A search through crystals of space group Amm2 that contain molybdenum for a wanted density

Which of 14 crystals of space group Amm2 that contain molybdenum has a density of 15.296 g/cm³, within 0.300 g/cm³? To answer this, the density was calculated one candidate at a time using r2SCAN in the unnamed plane-wave code.

The following table gives the mean atomic mass of each candidate, which was known before the search.

| candidate | mean atomic mass (u) |
|---|---|
| TiAl4Mo | 42.0 |
| Ni5RhMo2 | 73.5 |
| Mo6BC3 | 62.3 |
| TaCu5RhMo | 87.2 |
| Hf2TiMoN2 | 88.1 |
| Ta3WMo2 | 153.1 |
| Mo2SiGe3 | 73.0 |
| ZrNbMo2Si8 | 50.1 |
| Ba2Sr2RuMoO8 | 55.4 |
| ZrW2MoN2 | 97.1 |
| TiCo4Mo5Si6 | 58.2 |
| ZrMoSi2Ge2 | 64.8 |
| Ta2WMoC4 | 86.2 |
| WMoO6 | 47.0 |

Previous results for crystals of space group Amm2 that contain molybdenum reveal a tendency for a higher mean atomic mass to accompany a higher density, and the candidates were chosen with this in mind.

I started with TaCu5RhMo, and its density comes out as 10.986 g/cm³. The value is below the target, so the search moves to a candidate with a higher mean atomic mass. This is Ta3WMo2, whose mean atomic mass is 153.1 u, and it gives 15.193 g/cm³. This value is sufficiently close to the target, so this crystal is the one the search was aiming for.